At which strain along [0001] under uniaxial stress does the volume per atom of WS2 (R3m) reach 16.88 Å³, within 0.01 Å³? This section answers the question with GFN1-xTB calculations in tblite 0.8.0. Calculations are available only at -1.5, -1, -0.5 and 0 %.

The first run, at 0 %, gives 16.95 Å³.

It is known that stretching a crystal usually gives it more volume. Given a result that is too high, the search continued with -0.5 %, which gave 16.88 Å³.

The value falls within the tolerance, which ends the search after two runs.